The aim is to find which of 10 films that contain zinc has an electron affinity of 3.0 eV within 0.1 eV. Calculations with LAK in VASP treat the candidates one after the other. A preceding relaxation with r2SCAN provides the crystal structures used here.

Earlier calculations give the following values of band gap for the candidates.

| candidate | crystal structure | film | band gap (eV) |
|---|---|---|---|
| CaZn2P2(11-20) | P-3m1 | 8.0 Å | 1.8 |
| ZnBeHgTe3(010) | Cm | 8.5 Å | 2.0 |
| ZnHgSeS(11-20) | P3m1 | 8.1 Å | 1.9 |
| Mg5ZnO6(010) | Cmmm | 6.3 Å | 2.8 |
| ZnHgS2(11-20) | R3m | 7.9 Å | 1.9 |
| MgZn2O3(010) | Imm2 | 19.4 Å | 2.2 |
| ZnHgTeSe(11-20) | P3m1 | 6.5 Å | 1.7 |
| Zn2BeS3(11-20) | P3m1 | 3.7 Å | 4.0 |
| Zn2AgBO4(100) | I-42m | 11.8 Å | 1.1 |
| ZnTe(110) | zinc blende | 12.8 Å | 2.3 |

The choice of candidates follows a trend seen in earlier results for films that contain zinc. In these, a larger band gap usually comes with a smaller electron affinity. For Zn2BeS3(11-20), the first candidate, the calculation gives 2.7 eV. To bring the value up, we move to ZnTe(110), which has a smaller band gap (2.3 eV). Its result is 3.1 eV. With this result inside the tolerance, the search identifies this crystal and concludes after two runs.